Which biaxial strain in the (110) plane gives La4MnFe3Si4 (P-4m2) a volume per atom of 19.7 Å³? The tolerance is 0.1 Å³. Runs with PBEsol in VASP settle this. Each run must use one of the settings 0, +1.5, +3 and +4.5 %.

A first calculation at 0 % yields 19.3 Å³.

It is known that stretching a crystal usually gives it more volume. The value reached so far is too low. The next run therefore uses +3 %. Its result is 20.2 Å³.

A straight line through the last two runs reaches the target at about +1.3 %. The nearest available setting is +1.5 %. It gives 19.7 Å³.

This lies within the tolerance, and the search ends.